The task is to find, among 12 crystals of two elements, a crystal whose maximum zone-centre phonon frequency without LO shift is 2222.0 cm⁻¹. A deviation of 80.0 cm⁻¹ is allowed. The calculations use SevenNet-l3i5+D3(BJ) in SevenNet, one crystal after another. The mean atomic mass of each candidate is already known. It is listed below.

```
candidate	mean atomic mass (u)
RbN3 (R-3m)	31.9
PtS2 (CdI2 type)	86.4
CdTe (wurtzite)	120.0
SiCl3 (C2/m)	33.6
K3Bi (Fm-3m)	81.6
Se3Cl2 (P2_1/c)	61.6
NaN3 (R-3m)	16.3
WS2 (R3m)	82.7
SiI3 (C2/m)	102.2
SiO2 (P3_121)	20.0
TiO2 (Pbcn)	26.6
Ge3As4 (I-43d)	73.9
```

Among crystals of two elements, a higher mean atomic mass mostly goes with a lower maximum zone-centre phonon frequency without LO shift. This is known from earlier results, and it guides our choice. Start with TiO2. Its maximum zone-centre phonon frequency without LO shift is 790.2 cm⁻¹. We are too low. A crystal with a lower mean atomic mass should help. NaN3 has 16.3 u and gives 2210.6 cm⁻¹. This matches the target of 2222.0 cm⁻¹, so this crystal is the answer.